Out of 13 crystals of three elements, I want one whose minimum direct gap comes to 3.723 eV within 0.200 eV. The calculations use r2SCAN+rVV10 in VASP, and I do them for one candidate at a time. The geometries come from an earlier relaxation with r2SCAN.

The mean atomic mass of each candidate is known in advance, as listed here.

```
candidate,mean atomic mass (u)
Sr4P2O (I4/mmm),61
MgSnO3 (R-3),38
CsClO3 (R3m),43
AlBiO3 (P6_3/mmc),57
AlIn3As4 (P3m1),84
Ca3SeS2 (P-6m2),44
ScIn2N3 (Cmc2_1),53
AlIn3Sb4 (P3m1),107
SrHfO3 (Cmcm),63
Pb4TeS3 (R-3m),132
Hf3GeO8 (Pmmm),61
LiTaS3 (R3c),57
Rb2SiF6 (Fm-3m),35
```

Earlier results for crystals of three elements show that those with a higher mean atomic mass mostly have a smaller minimum direct gap. This relation guides the choice among the candidates. For LiTaS3, the first candidate, I get 1.239 eV. Since the result is below the target, I picked a crystal with a lower mean atomic mass: Rb2SiF6, at 35 u. It gives 8.197 eV. A straight line through the last two points gives a target mean atomic mass of roughly 49 u. Among those left, ScIn2N3 is closest at 53 u, and its result is 1.988 eV. Linear estimate from the last two results: a mean atomic mass of about 48 u. Nearest remaining candidate: Ca3SeS2, with 44 u. Result: 2.965 eV. The straight line through the last two results meets the target near a mean atomic mass of 37 u, so I ran MgSnO3, whose mean atomic mass of 38 u is the closest left. It gives 3.642 eV. This crystal meets the criterion, so I stopped after five runs.